Finding the share of Ag replaced by Pt at which Ag2Au (C2/c) has the desired mean nearest-neighbour distance

For Ag2Au (C2/c), the share of Ag replaced by Pt is sought at which the mean nearest-neighbour distance equals 2.876 Å to within 0.006 Å. The calculations use PET-OMat-S in UPET. Only the settings 0, 25, 50, 75 and 100 % are available for runs.

The initial run at 100 % gives a value of 2.810 Å.

Since the first run was made at an extreme setting and returned a value that was too low, the search can continue in one direction only. The next run used 75 % and gave 2.813 Å.

The direction was correct but the distance insufficient, so 50 % is tried next. It yields 2.833 Å.

Moving in the same direction, the next run is made at 0 %, since the last step fell short. The result is 2.924 Å.

A straight line through the last two runs reaches the target at about 26 %. The nearest setting available is 25 %, which gives 2.877 Å.

This is within the tolerance, and the search ends here.

The runs described above are tabulated here in chronological order.

| share replaced (%) | mean nearest-neighbour distance (Å) |
|---|---|
| 100 | 2.810 |
| 75 | 2.813 |
| 50 | 2.833 |
| 0 | 2.924 |
| 25 | 2.877 |